Sought is the one among 9 crystals that contain hafnium whose band gap equals 4.1 eV within 0.1 eV. Each candidate is calculated in turn with GLLB-SC using GPAW. Structural relaxation preceded the calculations and was done with PBE+D3(BJ).

For each candidate, the table gives the known mean atomic mass.

```
candidate	structure	mean atomic mass (u)
HfBr2F2	Cmmm	75
ZrHfSe2S2	Cm	82
Hf3SnS8	P2/m	76
HfSnO4	P-3m1	60
ZrHf3S8	C2/m	74
ZrHf3Se3S5	Pm	85
HfSeS	R3m	97
HfTiGe2O8	Pmm2	42
HfSn2Se6	C2/m	99
```

Since earlier results for crystals that contain hafnium show a smaller band gap mostly where the mean atomic mass is higher, the candidates are chosen with this in mind. Starting with ZrHf3S8, the calculation gives 1.7 eV. The next candidate, HfTiGe2O8, has a lower mean atomic mass (42 u), as the last result was too low. It gives 4.1 eV. With this crystal found, the search is complete after two runs.